For Na3BrCl2 (I4/mmm), I'm looking for the biaxial strain in the (110) plane that gives a minimum direct gap of 4.609 eV ± 0.009 eV, using PBE in FLEUR. All structures come from an earlier relaxation with PBEsol. The settings we could run are 0, +1, +2 and +3 %. Nothing in between was computed.

Starting point 0 %, result 4.728 eV. First run: an extreme setting, and the value is too high. There is nothing further out in that direction, so the search moves the other way. +1 % gives 4.665 eV. The last two runs, joined by a straight line, hit the target at roughly +1.9 %. +2 % is the nearest setting I can use, and it gives 4.604 eV. Close enough to the target of 4.609 eV. Done after three runs.

A summary of each run follows, listed in the order it was done.

| strain (%) | minimum direct gap (eV) |
|---|---|
| 0 | 4.728 |
| 1 | 4.665 |
| 2 | 4.604 |